Looking through crystals of space group Cm for a given effective electron mass

We have 13 crystals of space group Cm and want one whose effective electron mass is 0.28 mₑ, give or take 0.03 mₑ. We calculate the effective electron mass for one candidate after another with PBE in SIESTA.

Here is the band gap for each candidate, taken from earlier calculations.

```
candidate,band gap (eV)
Mg2SeS,2.81
Mg8TeSeS6,1.83
K2BrClO6,3.56
Sc2Ga3InN6,1.14
Mg2HfGeO6,2.48
Be3HgS4,2.02
Cs2BrClO6,3.71
GaAlN2,2.83
Rb2BrClO6,3.62
Mg7ZnTeSeS6,1.59
Al2In3BN6,0.95
BaSrIn2O5,0.98
AlGa2In3N6,0.62
```

We lean on a trend from earlier results. In crystals of space group Cm, the ones with a larger band gap mostly show a larger effective electron mass, and that tells us where to look. We start with AlGa2In3N6, and its effective electron mass comes out at 0.09 mₑ. Since we're below the target, we try Sc2Ga3InN6, with its larger band gap of 1.14 eV. It gives 0.16 mₑ. A straight line through the last two results puts the target at a band gap of about 2.03 eV. Of the crystals left, Be3HgS4 comes nearest, at 2.02 eV, and gives 0.29 mₑ. The calculation for Be3HgS4 gives 0.29 mₑ, and that meets the target.